**Dependence of the mean nearest-neighbour distance of Hf5MoC4 (P-3m1) on pressure**

The pressure is sought at which Hf5MoC4 (P-3m1) has a mean nearest-neighbour distance of 2.197 Å, with a tolerance of 0.001 Å. Calculations with PBEsol in GPAW 26.7.0 decide the question. The set of permitted settings is restricted to 0, 2, 4, 6 and 8 GPa.

Run 1: at 0 GPa, result 2.208 Å.
The setting 4 GPa is chosen next, since the value so far is too high and pressure usually brings the atoms closer together. The calculation at 4 GPa gives 2.197 Å.
The result lies within the tolerance, so the search ends here.